### Selecting from crystals that contain antimony on the basis of Debye temperature

Which of 11 crystals that contain antimony has a Debye temperature of 835.0 K, within 5.0 K? To answer this, the Debye temperature is calculated candidate by candidate at the PET-MAD-S 1.6 level using UPET. For each candidate, the mean atomic mass is available in advance and is shown below.

| candidate | structure | mean atomic mass (u) |
|---|---|---|
| In4SbAsP2 | P-42m | 90 |
| Cu3SbS4 | Amm2 | 55 |
| Ba2Ag2BiSb | P-6m2 | 137 |
| B5SbP4 | Imm2 | 30 |
| Ga6Sb3AsP2 | Pm | 77 |
| AlGa2Sb2P | P3m1 | 73 |
| Al5Sb2As3 | Imm2 | 60 |
| Ga6Sb3AsP2 | P3m1 | 77 |
| Al3InSb2As2 | Pmm2 | 74 |
| AlGaInSb3 | I4mm | 96 |
| LiIn3Sb2Te2 | P-4m2 | 106 |

Previous results for crystals that contain antimony reveal an inverse correlation: those with a higher mean atomic mass mostly exhibit a lower Debye temperature. This informs the order of evaluation.

The initial calculation, for LiIn3Sb2Te2, returns a Debye temperature of 178.7 K. Since the result lies below the target, the next candidate should have a lower mean atomic mass. The choice is B5SbP4 (30 u), giving 836.4 K. The target is reproduced within the tolerance, and this crystal is accordingly selected.